The search described here concerns the biaxial strain in the (100) plane at which the mean nearest-neighbour distance of NiPtGe2 (Pm) attains 2.4059 Å, allowing a deviation of 0.0009 Å. It relies on calculations with r2SCAN, run in VASP 6.6.1. The set of permitted settings comprises -2.4, -1.2, 0, +1.2 and +2.4 % and nothing beyond these.

At −2.4 %, the first run produces a value of 2.3971 Å.

It is known that stretching a crystal usually moves its atoms apart. As the value at this stage is too low, the search proceeds to 0 %, which gives 2.4064 Å.

The value falls within the accepted tolerance, which brings the search to an end after two runs.

The exact target of 2.4059 Å would, according to interpolation between the runs, be attained at about −0.13 %.